The band gap of SiGeN2O (Cm) should reach 5.036 eV, within 0.010 eV. The biaxial strain in the (001) plane needed for this is found by HSE03 calculations in VASP. Structural relaxation preceded these calculations and was done with PBE. The available settings are limited to -1.5, -1, -0.5 and 0 %.

At -0.5 %, the first run yields 4.924 eV. This is too low, and one run does not show which way to go. A second run at 0 % gives 4.853 eV. A linear estimate from the last two runs gives about -1.29 %. The closest setting available is -1.5 %, which yields 5.060 eV. The results at -1.5 % and -0.5 % bracket the target. A run at -1 %, between them, gives 4.993 eV. None of the available settings meets the target. The results for -1.5 % and -1 %, which are neighbours, enclose 5.036 eV but both lie outside the tolerance. Of the two, -1.5 % is closer, with 5.060 eV. Linear interpolation gives an estimate of about -1.32 %.